The task is to pick out, from 15 crystals that contain selenium, a crystal whose effective electron mass is 0.25 mₑ within 0.02 mₑ. Candidates are run one after another with vdW-DF-C09 in SIESTA.

Table of minimum direct gaps for the candidates, taken from earlier calculations:

```
candidate      structure  minimum direct gap (eV)
LiSbSeO              R3m                    1.958
SbSeS               C2/m                    0.796
InBiTeSe2            R3m                    0.521
ScSb3Te5Se            Pm                    0.536
Cd2SeS              P3m1                    0.678
ZrHf2Se5S           P3m1                    0.951
Zn3TeSe2           I-4m2                    1.027
ZrHfSeO3            Pmm2                    0.982
BiSeS               C2/m                    0.878
AlPSe4               I-4                    1.485
ZnAg2GeTe2Se2         P1                    0.405
Al4Se3S             P3m1                    2.173
Al4Te2SeS           P3m1                    1.130
NaBiSe2             R-3m                    1.293
NaGaSe2             R-3m                    0.935
```

Guide for the search: among crystals that contain selenium, the minimum direct gap and the effective electron mass have mostly risen together in earlier results, a larger minimum direct gap going with a larger effective electron mass.

For InBiTeSe2, taken first, the calculated effective electron mass is 0.19 mₑ.

The value is too low, so the next pick has a larger minimum direct gap. Cd2SeS, with 0.678 eV, gives 0.08 mₑ.

The result for Cd2SeS moved away from the target, against the rule of thumb, so minimum direct gap is not all that counts. Carrying on. Since the last result is too low, tried Al4Te2SeS (a larger minimum direct gap, 1.130 eV) and got 0.60 mₑ.

Linear estimate from the last two results: target near a minimum direct gap of 0.826 eV. Closest remaining candidate is SbSeS (0.796 eV). Result: 0.24 mₑ.

This crystal meets the target of 0.25 mₑ. Search ended after four runs.